Using PET-OMat-S+D3(BJ) in UPET, we search for the share of In replaced by Zn that gives In5As4P (Cm) a distance to the site's neighbours of 2.609 Å, within a tolerance of 0.009 Å. Keep in mind that the runs are limited to 0, 6.67, 10 and 20 %.

At 10 %, the first result is 2.441 Å. That is too low, and one run cannot tell us which way to go, so we try 20 % next. It gives 2.428 Å.

Wrong direction. Going to the other side, at 0 %, we get 2.614 Å. That meets the target, so we stop after three runs. If we interpolate between the runs, the value hits 2.609 Å exactly at roughly 0.29 %.

Here are all of these runs together, in the order in which we did them.

```
share replaced (%)  mean distance to neighbours (Å)
10                                            2.441
20                                            2.428
0                                             2.614
```